We search for the biaxial strain in the (100) plane at which the density of ZrTiPb2O6 (Pmm2) equals 7.87 g/cm³ within 0.01 g/cm³, using PBE in VASP 6.6.1. Runs can only be done at -2.25, -1.5, -0.75 and 0 %. Nothing in between is available.

The search begins at 0 %, with a result of 7.73 g/cm³. We know that stretching a crystal usually lowers its density. With the value so far too low, the next setting to try is -0.75 %. It gives 7.80 g/cm³. Joining the last two results by a straight line gives about -1.50 % for the target. At -1.5 %, the nearest setting, the result is 7.87 g/cm³. The search ends at -1.5 %, where the value of 7.87 g/cm³ meets the target of 7.87 g/cm³.

Each run described in this section is given in the table, ordered by when it was made.

| strain (%) | density (g/cm³) |
|---|---|
| 0 | 7.73 |
| -0.75 | 7.80 |
| -1.5 | 7.87 |